To find the biaxial strain in the (0001) plane that brings the band gap of AlBN2 (R3m) to 4.48 eV (tolerance 0.01 eV), we ran a series of HSE06@PBE calculations in GPAW. For the geometries, we relied on an earlier relaxation with r2SCAN. Only the settings -2, -1, 0, +1 and +2 % are accessible in the present set of runs.

At 0 %, the initial calculation yields 4.54 eV. A second run at +1 %, made because the first value was too high and the direction not yet known, yields 4.57 eV. A straight line through the last two runs reaches the target at about -2.0 %. The nearest available setting, -2 %, gives 4.40 eV. The linear estimate from the last two runs is about -0.6 %. Choosing the nearest setting, -1 %, gives 4.48 eV. No further settings were tried, as this value falls within the tolerance. The search thus required four runs.